## Reaching a target in-plane stress in TiAlCoIr (Pmmm) by adjusting the biaxial strain in the (010) plane

We want to find the biaxial strain in the (010) plane at which TiAlCoIr (Pmmm) has an in-plane stress of 2.811 GPa, give or take 0.700 GPa. To find it, we run PBE calculations in VASP. The available settings are limited to -2, -1, +1 and +2 %.

Our first try is at +2 %, which gives 5.951 GPa. Our current value is too high, and more stretching needs more tensile stress. The search therefore moves to +1 %, which gives 3.190 GPa. The result is close enough to the target, so we are done after two runs.